**Target Young's modulus for InN (rock salt) through adjustment of the share of In replaced by Sc**

Using PET-OMAD-S in UPET, we look for the share of In replaced by Sc at which the Young's modulus of InN (rock salt) equals 267.9 GPa to within 6.0 GPa. The choice is limited to 0, 25, 50, 75 and 100 %. Runs at other settings are not possible.

The search begins at 100 %, with a result of 379.6 GPa. Because the first run already sat at the end of the range and came out too high, every remaining setting lies on one side of it. We therefore continued with 75 % and obtained 333.6 GPa. The last two points, joined by a straight line, suggest about 39 %. We take the nearest available setting, 50 %, which gives 287.8 GPa. Still short of the target, though the direction is right. A run at 0 % gives 250.2 GPa. Following a straight line through the last two runs leads to roughly 24 %. The closest available setting, 25 %, yields 270.5 GPa. Since this is within the tolerance, we stop here.